### Search over strain along [001] under uniaxial stress for a wanted volume per atom of HfC (rock salt)

The question was at which strain along [001] under uniaxial stress the volume per atom of HfC (rock salt) reaches 12.36 Å³, within 0.01 Å³. It was answered by calculations with AM05 in SIESTA. Calculations are restricted to the settings 0, +0.5, +1 and +1.5 %, and no others can be run.

At 0 %, the first run gave 12.24 Å³.

It is known that stretching a crystal usually gives it more volume. With the current value too low, the search was therefore moved to +1 %, where 12.32 Å³ was found.

From a straight line through the last two runs, the target is expected at about +1.50 %. The closest available setting is +1.5 %, and it gave 12.36 Å³.

With this result the target of 12.36 Å³ is reached within the tolerance, and the search was ended after three runs.